Using VASP with PBEsol, we go through 16 crystals that contain mercury, one at a time, to find a maximum zone-centre phonon frequency without LO shift of 344 cm⁻¹ within 9 cm⁻¹.

From earlier calculations we already know the volume per atom of each candidate:

| candidate | structure | volume per atom (Å³) |
|---|---|---|
| Ga2HgS4 | I-4 | 22.197 |
| ZnHg3Te4 | Amm2 | 32.886 |
| GaHgSbS | R3m | 27.037 |
| Hg2GeSnAs4 | I-4 | 26.695 |
| HgO | zinc blende | 17.734 |
| HgSe | zinc blende | 29.016 |
| Be2CdHgS4 | P3m1 | 19.295 |
| CdHg5Te6 | P31m | 34.580 |
| ZnHgSe2 | P6_3mc | 25.586 |
| MgHg2SeS2 | I-4m2 | 25.517 |
| CdHg2S3 | I-4m2 | 25.283 |
| Ag2HgSnSe4 | I-42m | 27.396 |
| TlAgHg2Te4 | I-42m | 34.348 |
| Na3Hg | Fm-3m | 27.282 |
| Zn3HgS4 | Pm | 20.660 |
| CsHgF3 | cubic perovskite | 19.202 |

For crystals that contain mercury, earlier results suggest a simple guide: a larger volume per atom usually comes with a lower maximum zone-centre phonon frequency without LO shift.

1. The first candidate is ZnHgSe2, with a maximum zone-centre phonon frequency without LO shift of 224 cm⁻¹.
2. That is too low, so the next candidate should have a smaller volume per atom: Zn3HgS4, with 20.660 Å³. It gives 340 cm⁻¹.

That meets the target of 344 cm⁻¹, and this crystal is the one we were after.